Target: a mean nearest-neighbour distance of 1.87 Å, within 0.04 Å, among 13 crystals of space group P-4m2. Candidates are calculated sequentially with PBE in VASP 6.6.1. The mean atomic mass of each candidate is already known and is listed below.

| candidate | mean atomic mass (u) |
|---|---|
| LiMg2In2Ir3 | 107.73 |
| GaSbP2 | 63.36 |
| Li4Hf2SiGeO10 | 35.86 |
| LiMg2In2Pd3 | 75.56 |
| Ge3C | 57.48 |
| ZnSnN2 | 53.03 |
| Co4Ni3Cu | 59.42 |
| Ti2NiPtSi2 | 67.61 |
| MnFeNi3Pd3 | 75.77 |
| Hf3TiS8 | 69.98 |
| SiGe3O8 | 31.16 |
| MnFeNi4Pt2 | 91.96 |
| Ba3Hf3Al2P2 | 106.34 |

The choice of candidate is guided by earlier results for crystals of space group P-4m2: in these, the mean atomic mass and mean nearest-neighbour distance mostly rise together, so a higher mean atomic mass points to a larger mean nearest-neighbour distance. We begin with Hf3TiS8, which gives 2.50 Å. As the value exceeds the target, a crystal with a lower mean atomic mass is chosen next. This is SiGe3O8, at 31.16 u, and the result is 1.68 Å. From the last two results, a linear estimate places the target at about 40.15 u in mean atomic mass. Among those left, Li4Hf2SiGeO10 is nearest, with 35.86 u, and returns 1.85 Å. With this result inside the tolerance, the crystal sought has been found.